At which thickness of a film with (10-10) faces does the mean nearest-neighbour distance of PtSn (NiAs type) come to 2.639 Å, within 0.003 Å? This is determined with PBEsol in GPAW 26.7.0. Calculations are available only at 3.6, 7.1, 10.7 and 14.3 Å.

The first run, at 7.1 Å, gives 2.675 Å.

Too high, but with one run the direction is unknown. A second run at 3.6 Å gives 2.638 Å. This is within tolerance of the target, and the search ends.